## Adjusting the strain along [010] under uniaxial stress to reach a set effective hole mass in TiO2 (C2/m)

The strain along [010] under uniaxial stress at which the effective hole mass of TiO2 (C2/m) attains 3.37 mₑ, within 0.02 mₑ, was located by means of PBE calculations in VASP. Runs are available at 0, +1.2, +2.4 and +3.6 % and at no other settings.

The first run was performed at +2.4 % and gave 3.45 mₑ. With the value too high and only one run available, the direction was uncertain, so a second calculation was carried out at +1.2 %. It gave 3.62 mₑ.

This moved away from the target. We therefore turned to the opposite side and calculated at +3.6 %, obtaining 3.37 mₑ. The result is within the tolerance, and no further runs were needed. In total the search took three runs.